Finding the strain along [11-20] under uniaxial stress that sets the uniaxial stress of Hf3CrMo2N6 (P3m1)

Which strain along [11-20] under uniaxial stress brings the uniaxial stress of Hf3CrMo2N6 (P3m1) to -3.344 GPa within 0.700 GPa? Runs with PBEsol in the unnamed code answer this. The available settings are -2, -1, +1 and +2 %. No other settings can be run.

At -2 %, the first run gives -7.233 GPa.

The current value is too low, and more stretching needs more tensile stress. We therefore try -1 % and get -3.660 GPa.

The value is close enough. The search ends after two runs.